We sought the pressure at which the volume per atom of HfNb3O8 (Immm) reached 11.45 Å³ to within 0.03 Å³, using r2SCAN calculations in VASP 6.6.1. Only the settings 0, 3, 6 and 12 GPa were accessible to the calculations.

We started at 0 GPa, which gave 11.98 Å³. 3 GPa came next and gave 11.84 Å³. It was chosen because the value had been too high and pressure lowers the volume per atom.

A straight line through the last two runs reached the target at about 11.4 GPa. The nearest available setting was 12 GPa, which gave 11.46 Å³. The value was within the tolerance, which ended the search.